At which biaxial strain in the (001) plane does Mg3TeC (Pm-3m) have a density of 3.810 g/cm³, to within 0.010 g/cm³? We address this with SevenNet-l3i5 calculations in SevenNet. Runs were possible only at the settings -2.4, -1.2, 0, +1.2 and +2.4 %.

The starting point is 0 %. It gives 3.883 g/cm³.
The value obtained so far is too high. Since stretching a crystal usually lowers its density, the search moves to +1.2 %. This run gives 3.815 g/cm³.
This is close enough to the target value of 3.810 g/cm³. The search therefore ends.